The task is to set the biaxial strain in the plane normal to [001] so that the volume per atom of TiC (rock salt) is 9.50 Å³, give or take 0.03 Å³. We use PBEsol calculations in the unnamed plane-wave code. The runs are limited to -3, -2.5, -2, -1.5, -1, -0.5, 0, +1.5, +2, +2.5 and +3 %.

The first result, at 0 %, is 9.89 Å³. It is known that stretching a crystal usually gives it more volume. The current value is too high, so the next setting was -2 %. This run gave 9.59 Å³.

Fitting a straight line to the last two runs, we expect the target at about -2.60 %. We run at -2.5 %, as close as we can get. The result is 9.51 Å³. That is close enough to the target of 9.50 Å³. The search stops here.